Screening crystals that contain rubidium for a wanted band gap

We look among 11 crystals that contain rubidium for a band gap of 5.267 eV within 0.200 eV, calculating one candidate after another with PBEsol in VASP. Known formation energies of the candidates, from earlier calculations:

\begin{tabular}{lrr}
\hline
candidate & structure & formation energy (eV/atom) \\
\hline
CsRbBr2 & P-3m1 & -1.85 \\
Rb2GaAuH6 & Fm-3m & -0.07 \\
Rb2WI3Cl3 & R3m & -1.09 \\
Rb2MoAsP & Immm & 0.06 \\
Rb2LiBiCl6 & P4/mmm & -1.55 \\
Rb2Co3S4 & Fmmm & -0.73 \\
CsRbTi4P2C2 & I4mm & -0.42 \\
RbBaI3 & Pnma & -1.86 \\
CsRbSCl6 & P4/nmm & -1.11 \\
Rb2SnPbIBr5 & Pmmm & -1.27 \\
CsRbCa2Cl6 & P4/mmm & -2.31 \\
\hline
\end{tabular}

The choice is guided by earlier results for crystals that contain rubidium: a higher formation energy mostly means a smaller band gap.

First: Rb2SnPbIBr5, giving 0.604 eV. Below the target, so a lower formation energy is needed: RbBaI3, at -1.86 eV/atom, gives 3.546 eV. The last two results, joined by a straight line, point to a formation energy near -2.21 eV/atom. CsRbCa2Cl6, at -2.31 eV/atom, comes nearest and gives 5.139 eV. This matches 5.267 eV within the tolerance, so this crystal is the one looked for.